Search for the biaxial strain in the (001) plane that gives Nb4N3 (I4/mmm) the wanted volume per atom

The aim is to find the biaxial strain in the (001) plane at which Nb4N3 (I4/mmm) has a volume per atom of 12.21 Å³ (within 0.03 Å³), using PBEsol calculations carried out with VASP. Runs are restricted to 0, +1, +2 and +3 %.

The search begins at 0 %, where the result is 11.64 Å³. So far the result is too low, and stretching a crystal usually gives it more volume. The search therefore moves to +2 %, where the value is 12.01 Å³.

A linear estimate from the last two points puts the target near +3.1 %, so the next run is at +3 %, the closest available setting. It yields 12.19 Å³. The result meets the target of 12.21 Å³ within the tolerance, which ends the search.